Finding a crystal with a wanted effective hole mass among crystals of three elements

Using GPAW with local orbitals with LDA, the effective hole mass is calculated for one candidate at a time, to find which of 12 crystals of three elements has a value of 0.568 mₑ, within 0.030 mₑ. The crystal structures used here had been relaxed beforehand with a different method, r2SCAN+D3(BJ).

For each candidate, the minimum direct gap has been calculated before, and the values are given in the table below.

```
candidate  structure  minimum direct gap (eV)
Ga4TeSe3        P3m1                     0.41
Ga3In5S8        P3m1                     0.68
Ga2SeS            Cm                     1.56
Ga3InSe4        P3m1                     0.46
In2SeS            Cm                     1.31
Ga2TeSe       P6_3mc                     0.39
ScAlSe3         P3m1                     1.04
Sn2SeS3           Cm                     1.06
Bi6Te7Se2       C2/m                     0.42
Mo2SeS3           Pm                     1.51
PtSnS4          P3m1                     1.42
Al2SeS            Cm                     2.15
```

For crystals of three elements, previous calculations suggest that a larger minimum direct gap usually goes together with a larger effective hole mass. The search made use of this trend.

For the first candidate, Ga3InSe4, the calculated effective hole mass is 0.161 mₑ.

The value is too low. The next choice is therefore Sn2SeS3, which has a larger minimum direct gap of 1.06 eV, and its result is 0.553 mₑ.

This matches the target of 0.568 mₑ within the tolerance, so the search among the crystals ends here.